The question here is which biaxial strain in the (0001) plane gives W2TeSe3 (P3m1) a strain normal to the plane of -1.4 %, within 0.1 %. I calculated it with r2SCAN+rVV10 in the unnamed plane-wave code. Runs are possible at -3, -1.5, +1.5 and +3 % and at no other settings.

I started at -1.5 %, which gives 0.7 %.

The result so far is too high. Since a crystal that is stretched in a plane usually gets thinner across it, I moved to +3 %, which gives -1.3 %. This meets the target of -1.4 % within the tolerance, and I stopped after two runs.